# Which of the crystals of space group I-4m2 has the wanted bulk modulus

We are looking for a crystal among 11 crystals of space group I-4m2 whose bulk modulus is 189 GPa, give or take 5 GPa. Each candidate is calculated separately with SevenNet-0 in SevenNet. Earlier calculations give the volume per atom for each of the candidates, as listed below.

```
candidate   volume per atom (Å³)
ZrTi2NbO8                  12.37
LuTaSiGeO8                 11.50
TiAl2Ir                    14.94
In5As2P3                   27.49
Ga2CuPSe2                  21.93
Ga2InP3                    22.51
CaMnFeP2                   14.72
Al2CuPSe2                  21.68
Ca2CrWO8                   15.10
In2CuPSe2                  25.70
ScAl2N3                    11.88
```

The choice is guided by what earlier results show for crystals of space group I-4m2: where the volume per atom is larger, the bulk modulus is mostly lower. Our first candidate, Ga2CuPSe2, gives a bulk modulus of 67 GPa. To bring the result up, we choose LuTaSiGeO8, whose volume per atom of 11.50 Å³ is smaller. Its result is 192 GPa. This crystal meets the target of 189 GPa within the tolerance, so we stop after two runs.